Which of 10 single layers that contain antimony has an ionisation energy of 5.17 eV, within 0.10 eV? We calculate the ionisation energy for one candidate at a time. Each run uses HSE06 in VASP 6.6.1. These calculations start from structures relaxed with PBEsol. Earlier calculations give the band gap of every candidate. These values are listed below.

\begin{tabular}{lr}
\hline
candidate & band gap (eV) \\
\hline
Bi3SbTeSe5 & 1.21 \\
SbCl3 & 3.68 \\
MnBiSbTe4 & 1.08 \\
Bi3SbTe4Se2 & 1.16 \\
BiSb5Se9 & 1.02 \\
BiSbCl6 & 3.70 \\
CdSnSb2S6 & 1.62 \\
InSb2Se4Br & 1.72 \\
CuSbBr4 & 1.92 \\
AlBSb2 & 1.33 \\
\hline
\end{tabular}

Earlier results for single layers that contain antimony show a trend. Those with a larger band gap mostly have a higher ionisation energy. We use this to choose the next candidate.

1. The first calculation is for MnBiSbTe4. It gives 4.88 eV.
2. We are below the target. Next is AlBSb2, with a larger band gap of 1.33 eV. Its result is 5.15 eV.

The result is close enough to the target. This crystal is the answer.